We search for the biaxial strain in the (001) plane that gives SnO2 (rutile) a density of 6.734 g/cm³ within 0.010 g/cm³. The density is calculated with MACE-MPA-0 in MACE 0.3.16. Only the settings -1, 0, +1 and +2 % are available for calculation.

The first run, at 0 %, gives 6.656 g/cm³. The last result was too low. The relevant physical fact is that stretching a crystal usually lowers its density. Accordingly, -1 % was chosen next. This run gave 6.739 g/cm³. The deviation from 6.734 g/cm³ is within the tolerance. In total, the search took two runs. Interpolation between the runs puts exactly 6.734 g/cm³ at about -0.94 %.